ZrS3 (P2_1/m): band gap against strain along [010] under uniaxial stress

Runs in GPAW 26.7.0 with GLLB-SC are used to find the strain along [010] under uniaxial stress at which the band gap of ZrS3 (P2_1/m) comes to 2.37 eV, to within 0.01 eV. Geometries come from an earlier relaxation with r2SCAN+D3(BJ). Calculations are limited to -3, -1.5, 0, +1.5 and +3 %.

First run at -1.5 %: the result is 1.94 eV.
This falls short, but a single run gives no direction. A second run, at -3 %, gives 1.67 eV.
A straight line through the last two runs reaches the target at about +0.9 %. The nearest available setting, +1.5 %, gives 2.37 eV.
This is close enough, and the search ends.